### Selecting one of the crystals of space group Fm-3m by minimum direct gap

The aim is to find which of 10 crystals of space group Fm-3m has a minimum direct gap of 5.18 eV, to within 0.20 eV. The minimum direct gap is calculated for one candidate at a time with HSE06 in the unnamed plane-wave code. The candidates, with their previously known mean atomic masses, are these:

| candidate | mean atomic mass (u) |
|---|---|
| CaZrF6 | 30.66 |
| Ba2TaGaO6 | 62.13 |
| CaTiF6 | 25.24 |
| CaSnF6 | 34.10 |
| Ba2LaTaO6 | 69.05 |
| SrGeF6 | 34.28 |
| Ba2TaAsO6 | 62.65 |
| Ba2TaAlO6 | 57.86 |
| Ba2TaInO6 | 66.64 |
| BaSrGe2O6 | 46.62 |

Earlier results for crystals of space group Fm-3m show that those with a higher mean atomic mass mostly have a smaller minimum direct gap, and this guides the choice of candidates.

The search starts with CaZrF6, which gives 9.32 eV. Since the result is above the target, Ba2TaAlO6 is chosen next for its higher mean atomic mass of 57.86 u. Its result is 5.23 eV. That matches the target of 5.18 eV to within tolerance, so this crystal is the one sought, found after two runs.